## Finding the biaxial strain in the (110) plane that gives GaAlN2 (P-4m2) its target mean nearest-neighbour distance

The question for GaAlN2 (P-4m2) is at which biaxial strain in the (110) plane its mean nearest-neighbour distance reaches 1.9421 Å, within 0.0010 Å. We answer it with PET-OMat-S calculations in UPET. For this study, runs are limited to -1.5, 0, +1.5 and +3 %, with nothing in between.

First up is 0 %, giving 1.9223 Å. So far the result is too low. We know that stretching a crystal usually moves its atoms apart, so that points to +1.5 % as the next setting. It gives 1.9322 Å. The straight line through the two most recent runs hits the target around +3.0 %. At +3 %, the nearest available setting, we get 1.9420 Å. That result is within the tolerance, which wraps up the search after three runs.